## Matching a wanted band gap across crystals of space group R3m

Which of 12 crystals of space group R3m has a band gap of 0.18 eV, within 0.02 eV? We calculate the band gap for one candidate at a time, with revPBE+D3(BJ) in Quantum ESPRESSO. PBE+D3(BJ) provides the relaxed structures. The calculations here start from them. The mean atomic mass needs no new calculation. The table shows it for each candidate.

```
candidate  mean atomic mass (u)
GaInSe2                   85.62
Bi3SbS6                   94.11
Zn2PI                     72.16
BiSb3S6                   76.66
BiSbS3                    85.38
GaSbTeSe2                 95.41
InGeSbSe4                 89.30
Bi3SbTe6                 151.43
InSbSe3                   94.70
HgPbTe2                  165.75
BiSb3Se6                 104.81
InTe                     121.21
```

Earlier data on crystals of space group R3m show a trend. Those with a higher mean atomic mass mostly have a smaller band gap. We let this trend guide the search.

We start with GaInSe2. The result is 0.44 eV. Above the target. Next comes InTe, with a higher mean atomic mass of 121.21 u. It gives 0.30 eV. The last two results give a linear estimate: a mean atomic mass of about 151.72 u. We take Bi3SbTe6, at 151.43 u, as the nearest remaining candidate. It gives 0.19 eV. So this crystal is the one we want. The search ends.